Search for the biaxial strain in the (001) plane that gives Sc3AlIn2N6 (C2/m) the wanted mean nearest-neighbour distance

Calculations with PBEsol (VASP 6.6.1) were used to establish which biaxial strain in the (001) plane brings the mean nearest-neighbour distance of Sc3AlIn2N6 (C2/m) to 2.1686 Å, with a tolerance of 0.0010 Å. Runs are restricted to -2.4, -1.6, -0.8 and 0 %.

At 0 %, the initial value is 2.1797 Å. Because stretching a crystal usually moves its atoms apart, a result that is too high points to −0.8 % as the next setting. That run gives 2.1780 Å. Since the previous step helped but fell short, −1.6 % is tried next and gives 2.1690 Å. Since this is within the tolerance, no further runs are needed, and the search is complete after three runs.

In the table that follows, each run mentioned above appears in the order in which it was performed.

| strain (%) | mean nearest-neighbour distance (Å) |
|---|---|
| 0 | 2.1797 |
| −0.8 | 2.1780 |
| −1.6 | 2.1690 |